The aim is to determine at which biaxial strain in the (0001) plane the density of Hf3V2N5 (R-3m) reaches 10.91 g/cm³, within 0.01 g/cm³. This is addressed with calculations at the SevenNet-0 level in SevenNet. Calculations are available only at 0, +1, +2 and +3 %.

The first run, at 0 %, gives 11.08 g/cm³. The value obtained so far is too high. Since stretching a crystal usually lowers its density, the next setting is +2 %, which gives 10.91 g/cm³. This lies within the tolerance, and no further runs are required.